### Band gap of Mo2Te3Se (P3m1) as a function of biaxial strain in the (0001) plane

The band gap of Mo2Te3Se (P3m1) was to be brought to 0.64 eV, within 0.02 eV, by choice of the biaxial strain in the (0001) plane. The runs used G0W0@PBEsol in VASP 6.6.1. These calculations used structures relaxed previously with rev-vdW-DF2. Runs were possible only at the following settings: -1.2, 0, +1.2 and +2.4 %.

The run at 0 % came first and gave 0.93 eV. The value was too high. With only one run, the direction was unknown, so a second run followed at +1.2 %, giving 0.82 eV.

A linear estimate from the last two runs put the target at about +3.2 %. The run was made at +2.4 %, the nearest available, and gave 0.65 eV. This was within the tolerance, and the search ended after three runs.

The runs were made in the following order.

| strain (%) | band gap (eV) |
|---|---|
| 0 | 0.93 |
| 1.2 | 0.82 |
| 2.4 | 0.65 |